The aim is to find the biaxial strain in the (0001) plane at which CrFe3Co2O8 (R-3m) has a mean nearest-neighbour distance of 1.956 Å, within 0.001 Å. Each run is a rigid-ion Morse calculation in LAMMPS. Runs can only be done at -1.5, -0.75, 0, +0.75 and +1.5 %.

Starting at -0.75 %, the calculation gives 1.964 Å.

So far the result is too high. It is known that stretching a crystal usually moves its atoms apart. This points to -1.5 % as the next setting, which gives 1.956 Å.

This result is close enough to the target, so no further run is needed.